The search covers 9 crystals of space group Amm2 and stops at one whose formation energy is -0.394 eV/atom, within 0.060 eV/atom. Calculations use PBE in VASP 6.6.1, one candidate per run.

Already known for every candidate is the mean atomic mass, listed here:

| candidate | mean atomic mass (u) |
|---|---|
| Pr2Co2Pt6As | 150 |
| TiSnPb2O6 | 68 |
| CsRbAu2Se2 | 128 |
| TaW | 182 |
| RbLaZrHfO6 | 59 |
| TmAlCo | 85 |
| TaNbSi2 | 83 |
| La2Al4Ni3Ag3 | 74 |
| SmHo2Mn2Si7 | 66 |

Among crystals of space group Amm2, a higher mean atomic mass mostly goes with a higher formation energy, according to earlier results. This guides the choice of candidates. First calculated is SmHo2Mn2Si7. Its formation energy comes out as -0.528 eV/atom. Too low. The next candidate, La2Al4Ni3Ag3, has a higher mean atomic mass of 74 u and gives -0.393 eV/atom. With this value inside the tolerance, the crystal is the one sought, and the workflow finishes after two runs.